## A crystal with a prescribed elastic constant C44 from among crystals of space group R-3m that contain molybdenum

Among 14 crystals of space group R-3m that contain molybdenum, I looked for one with an elastic constant C44 of 41.10 GPa within 3.00 GPa, calculating the elastic constant C44 with SevenNet-0 in SevenNet for one candidate at a time. Earlier calculations provide the mean nearest-neighbour distance for each of the candidates. These values are collected in the table below.

| candidate | mean nearest-neighbour distance (Å) |
|---|---|
| CuMo3 | 2.67 |
| VMoN2 | 2.09 |
| CrMoN2 | 2.08 |
| Nb2Mn3Mo | 2.62 |
| Nb2Fe3Mo | 2.59 |
| CrMoC2 | 2.11 |
| MoB3 | 1.88 |
| Ti3Mo2 | 2.71 |
| Ta3Mo2 | 2.77 |
| TiMoN2 | 2.09 |
| V3Mo2 | 2.62 |
| TiTaW2Mo4 | 2.72 |
| Zr3Mo2 | 2.79 |
| Nb2Co3Mo | 2.59 |

The choice of candidates was guided by earlier results for crystals of space group R-3m that contain molybdenum, in which a larger mean nearest-neighbour distance was mostly accompanied by a lower elastic constant C44.

I started the search with CuMo3, whose elastic constant C44 came out as 27.02 GPa. Since the result is below the target, the next candidate was Nb2Fe3Mo, with a smaller mean nearest-neighbour distance of 2.59 Å. This gave 54.00 GPa. The value exceeds the target. I therefore chose a candidate with a larger mean nearest-neighbour distance, namely Nb2Mn3Mo (2.62 Å), and obtained 41.16 GPa. This matches the target of 41.10 GPa within the tolerance, so the search ended here after three runs.